Using PBE in the unnamed code, we calculated the electron affinity for one candidate at a time in order to find which of 13 films that contain tin reaches 5.68 eV within 0.09 eV.

Prior calculations have established the mean nearest-neighbour distance of all the candidates, and we summarise them as follows.

| candidate | crystal structure | film | mean nearest-neighbour distance (Å) |
|---|---|---|---|
| HgSnCO(11-20) | R3m | 7.2 Å | 2.0388 |
| Ge2SnTe2S(010) | Cm | 8.4 Å | 2.6619 |
| GeSnSb2Te5(010) | Cm | 12.4 Å | 2.8425 |
| SnO2(0001) | P3_121 | 10.6 Å | 1.9580 |
| PtSi2SnC2(010) | Imm2 | 9.7 Å | 1.9865 |
| CdSn2O3(100) | C2/m | 9.1 Å | 2.1557 |
| Sn3PbO8(010) | Cmmm | 6.9 Å | 2.0517 |
| SnPbSeS(11-20) | R3m | 10.7 Å | 2.6970 |
| Si4Ge2SnC3(11-20) | R3m | 3.5 Å | 1.9840 |
| HfTiNi2Sn2(110) | Pmn2_1 | 3.8 Å | 2.4237 |
| Sn3N4(0001) | P6_3/m | 6.9 Å | 2.0151 |
| Ge2Sn3C(11-20) | P3m1 | 4.1 Å | 2.3840 |
| Mg2Zn3SnSe3S3(10-10) | P31m | 12.1 Å | 2.4347 |

Earlier data for films that contain tin suggest that the mean nearest-neighbour distance and the electron affinity vary in opposite directions: where the mean nearest-neighbour distance is larger, the electron affinity is mostly smaller. The choice of candidates followed this pattern.

1. The first candidate, Mg2Zn3SnSe3S3(10-10), gave an electron affinity of 3.48 eV.
2. Since the value was too low, SnO2(0001) was calculated next, its mean nearest-neighbour distance of 1.9580 Å being smaller. The result was 5.69 eV.

This crystal thus satisfies the target of 5.68 eV and concludes the search.